Question: at which biaxial strain in the (001) plane does the density of CoNiSiGe (Pmn2_1) reach 7.218 g/cm³, within 0.010 g/cm³? Calculations with PBE in VASP are used to answer it. Runs are available only at -3.6, -2.4, -1.2 and 0 %.

Run 1 was made at 0 % and gave 7.136 g/cm³.

The value so far is too low. Since stretching a crystal usually lowers its density, the next run moves to -1.2 %, which gives 7.225 g/cm³.

That is within tolerance of the target, so the search stops here.